Search over pressure for a target mean nearest-neighbour distance in Cd (hcp)

The search described below seeks the pressure at which Cd (hcp) has a mean nearest-neighbour distance of 2.912 Å, within 0.003 Å, with every run done with LDA in CP2K. Runs are available at 0, 2, 4 and 6 GPa and at no other settings, which means the setting in question can only be one of these.

The first run, at 0 GPa, gives 2.946 Å. It is known that pressure usually brings the atoms closer together. With the current value too high, this pointed the search toward 2 GPa, and the run there gave 2.928 Å. A straight line through the last two runs reaches the target at about 3.8 GPa, so the nearest available setting, 4 GPa, is taken next and gives 2.912 Å. The result is within the tolerance of the target, which concludes the search.